For Na2PtO2 (Immm), we want to find the strain along [001] under uniaxial stress at which the volume per atom comes to 13.65 Å³, within 0.01 Å³. We answer this with calculations using PBEsol in Quantum ESPRESSO 7.5. It helps to know from the start that runs are possible only at 0, +0.5, +1 and +1.5 % and at no setting in between.

The search starts at 0 %, where the result is 13.61 Å³. Let us use what we know from physics. The current value is too low, and stretching a crystal usually gives it more volume. That points us toward +0.5 %, and the calculation gives 13.65 Å³. Because this is within the tolerance, the search is finished after two runs.